This search looked among 13 crystals of three elements for one with a transverse speed of sound of 4.440 km/s, within 0.090 km/s, calculating one candidate after another with PET-OMat-S in UPET.

The candidates, with their mean nearest-neighbour distance from earlier calculations, were as follows.

| candidate | structure | mean nearest-neighbour distance (Å) |
|---|---|---|
| AlCu3Pt | R3m | 2.575 |
| VCrAs2 | P-3m1 | 2.506 |
| Lu3AsSe3 | R3m | 2.778 |
| AlCo5Si4 | P4/mmm | 2.390 |
| PtIrSi2 | Pmm2 | 2.424 |
| Li6SeS2 | I4/mmm | 2.498 |
| HfTiC2 | P4/mmm | 2.247 |
| NbV3O8 | P2/m | 1.932 |
| In4BSb5 | Cm | 2.646 |
| PdIr3Ge4 | Pm | 2.497 |
| Ti6AgAu | Fm-3m | 2.884 |
| NiPdSn2 | Pmc2_1 | 2.619 |
| MgNi4S6 | R-3 | 2.323 |

The choice was guided by earlier results for crystals of three elements, in which a larger mean nearest-neighbour distance mostly went with a lower transverse speed of sound.

The search began with PtIrSi2, which gave 2.123 km/s. Being too low, the result pointed to a smaller mean nearest-neighbour distance. HfTiC2 (2.247 Å) was calculated next and gave 4.198 km/s. The result was too low. Next came NbV3O8, with a smaller mean nearest-neighbour distance of 1.932 Å, which gave 4.453 km/s. This one fell within the tolerance and was taken as the result of the search for 4.440 km/s.